# A search among crystals of four elements for a given bulk modulus

Among 14 crystals of four elements, one with a bulk modulus of 189 GPa (tolerance 4 GPa) is sought. Candidates are calculated one after the other with GFN1-xTB in tblite 0.8.0. For each candidate, the volume per atom is already known from previous calculations. The values are:

```
candidate            volume per atom (Å³)
AlGa2In3P6 (Pm)                     23.89
Al2GaIn3P6 (P3m1)                   24.03
Al4SbAs2P (P-42m)                   22.38
Si9Ge2PbC12 (P3m1)                  11.80
Al5AsP3N (Imm2)                     19.47
Ga4SbAs2P (I-42m)                   24.72
Ga3In3As2P4 (Cm)                    24.31
AlGa7As6N2 (R3)                     18.83
B4SbAsP2 (Cm)                       13.32
ScGa6InN8 (P-42m)                   12.76
Al3GaInP5 (Imm2)                    22.53
Al3BAs2P2 (Pmm2)                    19.08
ZnPb3Te3Se (P4/mmm)                 27.94
Al2Ga3InAs6 (C222)                  23.29
```

Since earlier results for crystals of four elements show that a larger volume per atom mostly goes with a lower bulk modulus, the volume per atom serves as a guide in this search. Starting with ScGa6InN8, we obtain a bulk modulus of 101 GPa. The result lies below the target. We therefore move to a smaller volume per atom and calculate Si9Ge2PbC12 (11.80 Å³), which yields 191 GPa. The search is complete after two runs, with this crystal as the result.